## Finding a given formation energy within crystals that contain boron

One at a time, 10 crystals that contain boron are calculated with r2SCAN in VASP until one reaches a formation energy of -0.38 eV/atom, within 0.03 eV/atom.

The table lists the mean nearest-neighbour distance for each candidate, taken from earlier calculations.

```
candidate         mean nearest-neighbour distance (Å)
In2BAsP2 (I-4m2)                                 2.35
AlInBSb3 (Cm)                                    2.46
BSbAsP (R3m)                                     2.14
InBC (P-6m2)                                     2.04
CrB (Cmcm)                                       1.96
B3Sb2As (I-4m2)                                  2.19
InBSb2 (R3m)                                     2.44
GaBSb2 (P-4m2)                                   2.42
Sc3AlB2N6 (Cm)                                   1.72
B3P2N (Cmc2_1)                                   1.78
```

The choice draws on earlier results for crystals that contain boron: there, a larger mean nearest-neighbour distance usually comes with a higher formation energy. For B3Sb2As, the first candidate, the formation energy comes out as 0.24 eV/atom. The value exceeds the target, which points to a smaller mean nearest-neighbour distance. B3P2N, with 1.78 Å, gives -0.37 eV/atom. That matches the target of -0.38 eV/atom, so this is the crystal sought. The search ends after two runs.